What we want is the strain along [001] under uniaxial stress at which MgAu (CsCl type) has a volume per atom of 18.02 Å³, give or take 0.01 Å³. To find it, we run PBE calculations in VASP. Before guessing, remember that the setting can only be 0, +1.2, +2.4 and +3.6 %, because those are the runs we are able to do.

We start at +3.6 % and get 18.12 Å³. We are too high at this point. The physics helps here: stretching a crystal usually gives it more volume. So we move to +1.2 %, and that gives 18.06 Å³. From a linear estimate based on the last two runs, the target should be near -0.4 %, so the next run is at 0 %, the nearest available, giving 18.02 Å³. That is within the tolerance, so we stop.